Finding the biaxial strain in the (001) plane that gives KZnF3 (cubic perovskite) the wanted minimum direct gap

Which biaxial strain in the (001) plane gives KZnF3 (cubic perovskite) a minimum direct gap of 5.530 eV, within 0.008 eV? Calculations with PBEsol in SIESTA settle this. The workflow accepts only -0.5, 0, +0.5 and +1 % as settings, so the answer has to come from this list.

We start at 0 % and get 5.589 eV. The value is too high. With only one run we cannot tell the direction, so a second run at -0.5 % follows and gives 5.638 eV. Fitting a straight line to the last two runs puts the target near +0.60 %. We take +0.5 %, the closest setting, which yields 5.533 eV. This meets the target of 5.530 eV within the tolerance, which ends the search after three runs.

All runs from this page appear in the following table in the order in which they were made.

| strain (%) | minimum direct gap (eV) |
|---|---|
| 0 | 5.589 |
| -0.5 | 5.638 |
| 0.5 | 5.533 |